## Which biaxial strain in the (001) plane gives Ta5NbC6 (Pmmm) the mean nearest-neighbour distance I wanted

I wanted to find the biaxial strain in the (001) plane at which Ta5NbC6 (Pmmm) has a mean nearest-neighbour distance of 2.2080 Å, give or take 0.0040 Å, and used PBE in VASP to get there. I can only run the calculations at -3, -1.5, 0, +1.5 and +3 %, so the answer has to come from one of those settings.

At +1.5 % the first calculation gives 2.2428 Å. At this point the value is too high. Since stretching a crystal usually moves its atoms apart, I moved to 0 %, which gave 2.2344 Å. From a linear estimate on the last two runs, the target should be at about −4.7 %. I went with −3 %, the nearest option, and it gives 2.1742 Å. Linearly, the last two runs point to about −1.3 %. I used −1.5 %, the nearest available setting, which comes out at 2.2079 Å. So −1.5 % does it, with 2.2079 Å, close enough to 2.2080 Å. It took four runs.